At which pressure does the density of Ga6In2Te3Se5 (P3m1) reach 5.501 g/cm³, within 0.020 g/cm³? This section answers the question with PBE+D3(BJ) calculations in VASP. The runs can only be made at the following settings: 0, 0.5, 1 and 2 GPa.

At 0 GPa, the first run gives a value of 5.336 g/cm³.

We know that pressure raises the density. With the current value too low, this points to 0.5 GPa as the next setting, which gives 5.430 g/cm³.

If we draw a straight line through the last two results, it meets the target at roughly 0.88 GPa. We use the closest setting, 1 GPa, and obtain 5.513 g/cm³.

This meets the tolerance, and the search finishes.

All runs described so far are summarised below, in the order in which they were performed.

| pressure (GPa) | density (g/cm³) |
|---|---|
| 0 | 5.336 |
| 0.5 | 5.430 |
| 1 | 5.513 |